The task is to find, among 12 crystals of three elements, a crystal with a band gap of 1.54 eV. The tolerance is 0.10 eV. The calculations use RPBE in Quantum ESPRESSO, one candidate at a time. All structures had already been relaxed with r2SCAN. This is a different method from the one used for the values. The table below lists the mean atomic mass of each candidate. These values are already known.

| candidate | mean atomic mass (u) |
|---|---|
| Ta5NbN3 (Cm) | 115.52 |
| MgZn3O4 (Pm) | 35.56 |
| WMoO6 (Cmm2) | 46.97 |
| MnSiN2 (Pna2_1) | 27.76 |
| Mg3ZnO4 (Cmmm) | 25.29 |
| Na2CO3 (P6_3/mmc) | 17.66 |
| SiSn3O8 (Immm) | 42.68 |
| Ta5NbN6 (Cm) | 90.14 |
| AgNbO3 (R3c) | 49.75 |
| Ta5WN3 (Cm) | 125.62 |
| Zr3SiO8 (Immm) | 35.81 |
| TaNbP2 (P3m1) | 83.95 |

Earlier results for crystals of three elements show a pattern. Those with a higher mean atomic mass mostly have a smaller band gap. This guides our choice among them.

The first crystal tried is MgZn3O4. The result is 1.34 eV. The value lies below the target. So the next candidate should have a lower mean atomic mass. We take MnSiN2, whose mean atomic mass is 27.76 u. The result is 1.60 eV. This crystal meets the target within the tolerance. No further candidates are needed.